**Adjusting biaxial strain in the (001) plane to reach a target volume per atom for LiI (rock salt)**

The aim is to find the biaxial strain in the (001) plane at which the volume per atom of LiI (rock salt) reaches 25.180 Å³, within 0.050 Å³. This is determined with PBEsol calculations in VASP. Runs are available at -1.5, -0.75, 0, +0.75 and +1.5 % and at no intermediate or further settings.

The first calculation is done at 0 % and gives 25.704 Å³. It is known that stretching a crystal usually gives it more volume. With the current value too high, this points to -0.75 % as the next setting. The run gave 25.434 Å³. The straight line through the two most recent results crosses the target at about -1.46 %. At -1.5 %, the nearest setting available, the result is 25.165 Å³. This is sufficiently close to the target of 25.180 Å³, so the search ends after three runs.